**Which share of Zr replaced by Hf gives the target volume per atom for Zr (P6/mmm)**

Using UPET with PET-OMAD-S, I looked for the share of Zr replaced by Hf at which the volume per atom of Zr (P6/mmm) came to 21.54 Å³, allowing a deviation of 0.04 Å³. Only the settings 0, 16.7, 50, 83.3 and 100 % were available for runs, so I could not check anything in between.

The starting point was 16.7 %, and the run there gave 22.08 Å³.
This was too high. With only one result I could not tell which way to move, so the second run was at 83.3 %, giving 21.55 Å³.
Since that was close enough to 21.54 Å³, no further runs were needed.